We want to find, among 8 point defects in crystals that contain palladium, a crystal whose defect formation energy is 3.413 eV, allowing 0.100 eV. The defect formation energy is calculated for one candidate after another with PBEsol in Quantum ESPRESSO 7.5.

Earlier calculations give the maximum shift of a host atom of each candidate, as listed below.

```
candidate   crystal structure                                              defect  max. shift of a host atom (Å)
BaPd2As2               P4/mmm                        Ba vacancy, cell of 29 atoms                           0.08
Zr2NiPdSn2                R3m  Pd-on-Zr antisite (10-fold site), cell of 24 atoms                           0.12
CoNi3Pd4                 R-3m                 Ni-on-Co antisite, cell of 32 atoms                           0.02
SrPd2             cubic Laves                        Pd vacancy, cell of 23 atoms                           0.03
Y3Pd4                     R-3    Y-on-Pd antisite (site 2 of 3), cell of 28 atoms                           0.41
PdPtSi                  I-4m2                 Pd-on-Pt antisite, cell of 24 atoms                           0.01
LiGaPd2               Heusler                        Pd vacancy, cell of 31 atoms                           0.18
Au3Pd                  I4/mmm          Au vacancy (site 1 of 2), cell of 31 atoms                           0.06
```

We are guided by earlier results for point defects in crystals that contain palladium, in which those with a larger maximum shift of a host atom mostly show a higher defect formation energy. Our first choice is the Pd-on-Zr antisite in Zr2NiPdSn2. The result is 3.292 eV. That is too low, so we turn to a crystal with a larger maximum shift of a host atom: the Pd vacancy in LiGaPd2, whose maximum shift of a host atom is 0.18 Å. It gives 1.475 eV. The result for the Pd vacancy in LiGaPd2 moved away from the target, against the rule of thumb, so the maximum shift of a host atom is not all that counts. We continue with the search. We are below the target, so we move to a larger maximum shift of a host atom and take the Y-on-Pd antisite in Y3Pd4 (0.41 Å). The result is 3.417 eV. The search is complete after three runs, since this crystal meets the requirement.